Tuning the biaxial strain in the (001) plane to reach a chosen density for TiBi2S6 (Fdd2)

For TiBi2S6 (Fdd2), the question was which biaxial strain in the (001) plane would bring the density to 3.348 g/cm³, within 0.008 g/cm³. Runs with PBE in ABINIT 10.8.3 were made to settle it. Runs could be carried out only at -1.5, -0.75, 0, +0.75 and +1.5 %, so the search was restricted to these settings.

The search started with a run at 0 %, which gave 3.396 g/cm³. Given a value that was too high, and given that stretching a crystal usually lowers its density, the search moved to +0.75 %. The calculation returned 3.353 g/cm³. The result was close enough to 3.348 g/cm³, within the tolerance, and the search stopped here.